Aim: among 11 crystals of space group R-3c, find one with a density of 6.95 g/cm³, within 0.20 g/cm³. Candidates are calculated one by one with PBE+D3 in CP2K 2026.2. The mean atomic mass of each candidate is already known and is listed below.

```
candidate  mean atomic mass (u)
CdCO3                        34
In2O3                        56
MgCO3                        17
ZnCO3                        25
SO3                          20
AgNO3                        34
LiNO3                        14
LaGaO3                       51
LaAlO3                       43
Al2O3                        20
NaNO3                        17
```

Among crystals of space group R-3c, a higher mean atomic mass has mostly gone with a higher density in earlier results. The search uses this as a guide, within crystals of space group R-3c.

1. The first candidate is AgNO3, with a density of 4.22 g/cm³.
2. Since the value is too low, In2O3 is chosen for its higher mean atomic mass of 56 u. Its result is 6.95 g/cm³.

Having found the crystal that meets the target, the search stops after two runs.